The task is to find which of 12 crystals that contain indium has a shear modulus of 49.77 GPa, to within 1.00 GPa. The shear modulus is calculated for one candidate at a time with MACE-MPA-0 in MACE. For each candidate, the formation energy from previous calculations is tabulated below.

\begin{tabular}{lrr}
\hline
candidate & structure & formation energy (eV/atom) \\
\hline
La4InTe3 & I4/mmm & -1.3394 \\
AlIn4SbP4 & Cm & -0.2474 \\
Al3InSe4 & Pm-3m & -0.3928 \\
GaInBiAs & Cm & -0.0918 \\
Sc6In2O & Fm-3m & -0.9564 \\
Hf2InCuO6 & R3 & -2.6051 \\
Al3GaInAs2P3 & Pm & -0.4454 \\
YAl2InO6 & P-3m1 & -2.8847 \\
Al6GaInB4As12 & P1 & -0.1013 \\
Zn3AlInPt3 & Amm2 & -0.4503 \\
In2TeSe & P4/mmm & -0.1268 \\
In3Ag3Sb2 & Pmm2 & 0.0408 \\
\hline
\end{tabular}

The selection draws on earlier results for crystals that contain indium, in which a higher formation energy has mostly been accompanied by a lower shear modulus.

The first candidate is Zn3AlInPt3, with a shear modulus of 27.14 GPa.

The value falls short of the target. We therefore moved to La4InTe3, whose formation energy is lower at -1.3394 eV/atom, and obtained 22.96 GPa.

Contrary to the rule of thumb, La4InTe3 took the value further from the target, which shows that more than the formation energy is involved. Next comes Hf2InCuO6, chosen for its lower formation energy of -2.6051 eV/atom because the last result was too low, and it yields 49.50 GPa.

That matches the target of 49.77 GPa, so this is the crystal being looked for.